At which strain along [001] under uniaxial stress does the maximum zone-centre phonon frequency without LO shift of PtMo (Pmma) reach 217.2 cm⁻¹, within 0.6 cm⁻¹? This is determined by calculations with r2SCAN in VASP. No settings other than -1, -0.5, 0, +0.5 and +1 % were considered in the calculations.

First, a run at −1 % is performed, giving 228.8 cm⁻¹. The extreme setting used first gave too high a value. Consequently, only the settings on one side were left to be tried, and the run with 0 % followed, yielding 223.0 cm⁻¹.

A straight line through the last two runs reaches the target at about +1.00 %. The nearest available setting is +1 %, which gives 217.5 cm⁻¹. The deviation from the target is within the tolerance. The search was therefore closed.